A series of PBEsol calculations in VASP 6.6.1 was undertaken to establish the biaxial strain in the (001) plane at which the band gap of GeO2 (rutile) lies within 0.009 eV of 1.610 eV. Runs are possible at -1, -0.5, 0, +0.5 and +1 % and at no other settings.

The initial run was made at 0 % and produced 1.561 eV. As the value is too low and the direction of the dependence is not yet known, a second run followed at -0.5 %, with the result 1.609 eV. This lies within the tolerance of the target, and the search is concluded after two runs.